## Point defects in crystals that contain magnesium: picking a crystal by its maximum gap near the Fermi level

We search 9 point defects in crystals that contain magnesium for a maximum gap near the Fermi level of 3.82 eV within 0.10 eV, computing one candidate at a time with r2SCAN+D4 in the unnamed code. For each candidate we already know the change in volume per atom from previous calculations, as the table shows.

```
candidate  crystal structure                      defect  change in volume (%)
MgSe                wurtzite  Na-doped, cell of 36 atoms                 1.354
MgSiP2                 I-42d  Ga-doped, cell of 64 atoms                 0.409
Mg2BiAsO6               Cmcm   S-doped, cell of 40 atoms                 3.389
MgZnH4O4                C2/m  Sb-doped, cell of 40 atoms                 7.525
MgZn3O4                 P3m1   N-doped, cell of 32 atoms                 0.203
Mg2Zn3S5                 R3m  Sb-doped, cell of 40 atoms                 1.613
MgS                rock salt                    6.25% As                 1.299
Mg2ZnO3                P-3m1  Na-doped, cell of 24 atoms                 1.496
MgO                rock salt   P-doped, cell of 32 atoms                 7.275
```

Among point defects in crystals that contain magnesium, those with a larger change in volume per atom mostly have a larger maximum gap near the Fermi level in earlier results, and this guides our choice.

For Na-doped MgSe, the first candidate, you obtain 3.27 eV.

Since the value falls short of the target, S-doped Mg2BiAsO6 comes next, with a larger change in volume per atom of 3.389 %. It gives 3.31 eV.

To raise the value, you take P-doped MgO, with a larger change in volume per atom (7.275 %), and obtain 3.81 eV.

The value is close enough to 3.82 eV, so this crystal is the answer.